For InN (wurtzite), which share of In replaced by Al gives a density of 4.16 g/cm³, within 0.20 g/cm³? Each run is a PBE calculation in Quantum ESPRESSO. Only the following settings are available: 0, 33.3, 50, 83.3 and 100 %.

At 0 %, the first run gives 6.69 g/cm³.

The first run used a setting at one end of the range. Its result was too high. Only settings on one side remain. The next run uses 33.3 % and gives 5.93 g/cm³.

Go further in the same direction. At 50 %, the result is 5.41 g/cm³.

Draw a straight line through the last two results. It meets the target at roughly 90 %. Next run: 83.3 %, giving 4.05 g/cm³.

That meets the tolerance, and the search stops after four runs.

The table lists all runs described above, in the order they were made.

```
share replaced (%),density (g/cm³)
0,6.69
33.3,5.93
50,5.41
83.3,4.05
```